### Biaxial strain in its plane as a control parameter for the electron affinity of SnSb2Te4 (single layer)

At which biaxial strain in its plane does SnSb2Te4 (single layer) reach an electron affinity of 4.344 eV, within 0.020 eV? We determine this by HSE06@PBE calculations with GPAW. The crystal structures had been relaxed with r2SCAN before these calculations. No settings other than 0, +0.75, +1.5 and +3 % can be used for a run.

Run 1 is made at 0 %. Result: 4.128 eV.
The first run used a setting at one end of the available range, and its result came out too low. Only settings on one side are left to try, so the next run uses +0.75 %. It gives 4.246 eV.
A straight line through the last two runs reaches the target at about +1.37 %. The nearest available setting is +1.5 %, which gives 4.356 eV.
With 4.356 eV at +1.5 %, the target of 4.344 eV is reached. In total, three runs were needed.